The question was at which isotropic strain the pressure of GaSb (zinc blende) would be 4.0 GPa, with a tolerance of 0.4 GPa. It was answered by runs with r2SCAN in the unnamed plane-wave code. Only the settings -5.43, -4.05, -2.96, -2.08, -1.57, +0.79 and +0.85 % were open to calculation.

A first calculation at -2.96 % yielded 6.0 GPa.
+0.79 % was tried next and gave -1.2 GPa. It had been chosen because the value was too high and because compressing the lattice raises the pressure.
A straight line through the last two runs reached the target at about -1.918 %. The nearest available setting, -2.08 %, gave 3.9 GPa.
The target of 4.0 GPa was thereby met within the tolerance, and the search ended after three runs.